# MgCd2HgS4 (I-42m): biaxial strain in the (001) plane required for a given in-plane stress

Problem: at which biaxial strain in the (001) plane does the in-plane stress of MgCd2HgS4 (I-42m) reach -0.370 GPa, within 0.050 GPa? Calculations with PBEsol in Quantum ESPRESSO answer this. Admissible settings: -1, -0.5, +0.5 and +1 %. No intermediate values can be computed.

The search begins at -1 %, where the value is -0.478 GPa. The value so far is too low. Since more stretching needs more tensile stress, the next run uses +0.5 %. It gives 0.230 GPa. The results at -1 % and +0.5 % bracket the target. A run at -0.5 %, which lies between them, gives -0.235 GPa. Result: no setting is within the tolerance. The target -0.370 GPa is bracketed by the neighbours -1 % and -0.5 %, but both miss it. Closest: -1 %, with -0.478 GPa. Linear estimate for the target: about -0.78 %.